Among 13 crystals that contain nickel, we searched for one with a maximum zone-centre phonon frequency without LO shift of 205 cm⁻¹, within 7 cm⁻¹, calculating the maximum zone-centre phonon frequency without LO shift with PET-OMat-S in UPET 0.3.1 for one candidate at a time.

The following table contains the mean atomic mass of all candidates, which was known in advance.

```
candidate          mean atomic mass (u)
Al2NiCu4Ag (R3m)                     59
InNiAu2 (Pmmm)                      142
In3NiCu (P3m1)                       93
ZrNiSi2 (P4/mmm)                     52
HfNiO3 (R-3)                         57
Cr2NiS4 (spinel)                     42
Hf2NiRuSi2 (R-3m)                    95
Fe4CoNi (Pm)                         57
FeCo2Ni (P3m1)                       58
Fe2NiSn (Ama2)                       72
Ni3PdGe4 (Pm)                        72
Ni5RhMo2 (Amm2)                      74
Mn2FeNi5 (Pmmm)                      57
```

Among crystals that contain nickel, a higher mean atomic mass had mostly gone with a lower maximum zone-centre phonon frequency without LO shift in earlier results, and this was used to select the next candidate. First, 264 cm⁻¹ was obtained for Ni5RhMo2. The value lay above the target, and the search moved to a higher mean atomic mass. The candidate In3NiCu, with a mean atomic mass of 93 u, gave 200 cm⁻¹. The result met the target of 205 cm⁻¹ within the tolerance, and this crystal was taken as the one sought.